# Finding the right pressure for a chosen minimum direct gap in CaMgC2O6 (R-3)

The aim is to find the pressure that gives CaMgC2O6 (R-3) a minimum direct gap of 6.197 eV, within 0.004 eV. This is worked out with a series of calculations using r2SCAN in VASP 6.6.1. For the geometry, an earlier relaxation with PBEsol was used. Results can be obtained for 0, 4, 8 and 12 GPa and nothing in between.

The search opens at 0 GPa, with a result of 6.134 eV. The opening run sat at one end of the range of settings, and its value was too low. With only one direction left to explore, we move to 4 GPa, which produces 6.170 eV. A linear estimate from the last two runs points to about 7.0 GPa. The nearest setting we can use is 8 GPa, and it gives 6.199 eV. This is close enough to the target of 6.197 eV, and the search stops.